The target is a change in volume per atom of -3.68 % for SiGe (zinc blende), within 0.20 %. I varied the pressure and calculated each setting with PET-OMat-S in UPET. The runs are limited to 1, 2, 3 and 4 GPa.

The first run, at 4 GPa, gives -4.89 %. Since the first run already used a setting at the end of the range, there was nowhere to go but back. Its value had been too low. I moved to 3 GPa. That run gives -3.79 %. That is within the tolerance, so the search stops here.